Goal of this search: a strain normal to the plane of 0.5 % for Li2O (antifluorite), with a tolerance of 0.1 %. The setting varied is biaxial strain in the (111) plane. Calculations use r2SCAN in GPAW 26.7.0. For this search, the available settings are -1.6, -0.8, +0.8 and +1.6 %. Values in between cannot be calculated.

First try: +1.6 %. This gives -0.9 %.

Here the result is too low. It is known that a crystal that is stretched in a plane usually gets thinner across it. Following this, we try +0.8 %. It yields -0.4 %.

The linear estimate from the last two runs is -0.64 %. Nearest to that is -0.8 %, which gives 0.5 %.

That is close enough to 0.5 %. The search stops after three runs.